This workflow searches 13 films with (110) faces that contain tellurium for one whose surface energy equals 0.13 J/m² to within 0.01 J/m², calculating candidates one after another with PBE in VASP. As a starting point, the workflow draws on earlier calculations of the mean nearest-neighbour distance, listed here for every candidate.

| candidate | crystal structure | film | mean nearest-neighbour distance (Å) |
|---|---|---|---|
| HgTe(110) | zinc blende | 9.4 Å | 2.805 |
| CsKTe3(110) | Cmc2_1 | 20.8 Å | 3.183 |
| SnTe(110) | rock salt | 9.0 Å | 2.997 |
| CdTe(110) | zinc blende | 9.4 Å | 2.816 |
| Li2GaPTe(110) | P4/mmm | 7.7 Å | 2.550 |
| ReMoTe2S2(110) | Imm2 | 5.1 Å | 2.484 |
| BaTe(110) | rock salt | 22.6 Å | 3.482 |
| MgZnTe2(110) | Pmc2_1 | 7.8 Å | 2.650 |
| ScCoTe(110) | half-Heusler | 6.4 Å | 2.522 |
| Pb2TeS(110) | P4/mmm | 9.5 Å | 3.002 |
| InCuTe2(110) | I-42d | 8.9 Å | 2.621 |
| ZnTe(110) | zinc blende | 8.7 Å | 2.627 |
| TaTe4(110) | P4/mcc | 9.4 Å | 2.864 |

The choice is guided by earlier results for films with (110) faces that contain tellurium, where the surface energy is mostly lower when the mean nearest-neighbour distance is larger.

1. For SnTe(110), the first crystal calculated, the surface energy is 0.19 J/m².
2. This is too high, so the next candidate should have a larger mean nearest-neighbour distance. The choice is Pb2TeS(110), whose mean nearest-neighbour distance is 3.002 Å, and it gives 0.16 J/m².
3. Since the result lies above the target, a crystal with a larger mean nearest-neighbour distance is taken next: CsKTe3(110), at 3.183 Å, which gives 0.13 J/m².

Since the result lies within the tolerance around the target of 0.13 J/m², this crystal is the one sought, and the search is complete.